We search 9 crystals that contain phosphorus for a maximum zone-centre phonon frequency without LO shift of 302.22 cm⁻¹. The tolerance is 20.00 cm⁻¹. Candidates are calculated one after the other with PET-OMat-S in UPET. Below, each candidate appears with its known mean atomic mass.

| candidate | structure | mean atomic mass (u) |
|---|---|---|
| Na4Fe4As3P | Pmm2 | 47.6 |
| Zr2Co2SbP | R3m | 75.5 |
| MgCuPI | P4/mmm | 61.4 |
| TaVP2 | Imm2 | 73.5 |
| Al3In4As4P3 | R3m | 66.6 |
| Al3AsPN | Imm2 | 33.5 |
| Al2PN | Pmc2_1 | 24.7 |
| SrP2C | R-3m | 40.4 |
| B4Sb2AsP | Pm | 49.1 |

In earlier results for crystals that contain phosphorus, a lower maximum zone-centre phonon frequency without LO shift mostly comes with a higher mean atomic mass. Candidates are chosen with this in mind.

The first candidate is Na4Fe4As3P. Its maximum zone-centre phonon frequency without LO shift comes out at 366.81 cm⁻¹. This is too high, so a crystal with a higher mean atomic mass is next: B4Sb2AsP, with 49.1 u. It gives 725.02 cm⁻¹. The value for B4Sb2AsP moved away from the target. Thus mean atomic mass is not the only factor. We go on. Since the value is too high, we try TaVP2. Its mean atomic mass of 73.5 u is higher. The result is 383.85 cm⁻¹. Since the value is too high, we try Zr2Co2SbP. Its mean atomic mass of 75.5 u is higher. The result is 290.11 cm⁻¹. The result is close enough to 302.22 cm⁻¹, so this is the crystal looked for.